Finding the biaxial strain in the (001) plane at which CaS (rock salt) reaches a target longitudinal speed of sound

We sought the biaxial strain in the (001) plane at which the longitudinal speed of sound of CaS (rock salt) reaches 6.54 km/s, within 0.02 km/s, using PBEsol calculations in Quantum ESPRESSO. Only the settings -1.5, -0.75, 0, +0.75 and +1.5 % are accessible in the present set of runs.

Starting from 0 %, we obtain 6.63 km/s. The value exceeds the target, and with a single run the direction is unknown. At +0.75 %, a second calculation gives 6.54 km/s. Since this result is within the tolerance, no further runs were needed. In total, the search took two runs.